## The change in volume per atom of GaBAsN (P-6m2) as a function of pressure

We look for the pressure that brings the change in volume per atom of GaBAsN (P-6m2) to −2.585 %, to within 0.200 %, calculating with PET-MAD-S 1.6+D3(BJ) in UPET. Only the settings 0.5, 1, 1.5 and 2 GPa were available for the calculations.

The search begins at 1 GPa, with a result of −4.640 %. The result falls short of the target, and one run gives no direction, so the next run is at 1.5 GPa. It gives −6.216 %. From the last two runs, a linear estimate gives about 0.35 GPa. We take the nearest available setting, 0.5 GPa, and obtain −2.650 %. With this result inside the tolerance, we can stop the search.